# Search over strain along [001] under uniaxial stress for a target c-axis Drude plasma energy in TiPd3 (Cu3Au type)

Using VASP with PBEsol, we look for the strain along [001] under uniaxial stress at which the c-axis Drude plasma energy of TiPd3 (Cu3Au type) comes to 2.692 eV, to within 0.007 eV. Sampling is restricted to -1.6, -0.8, +0.8 and +1.6 %, with nothing in between.

With +0.8 % as the starting point, the value is 2.662 eV. That is too low, and one run does not show which way to go, so a second run follows at -0.8 %. It gives 2.590 eV.

A straight line through the last two runs reaches the target at about +1.47 %. The nearest available setting, +1.6 %, gives 2.691 eV. The target of 2.692 eV is met within the tolerance, and the search is complete after three runs.

Below, the runs appear in the sequence in which they were carried out.

```
strain (%),c-axis Drude plasma energy (eV)
0.8,2.662
-0.8,2.590
1.6,2.691
```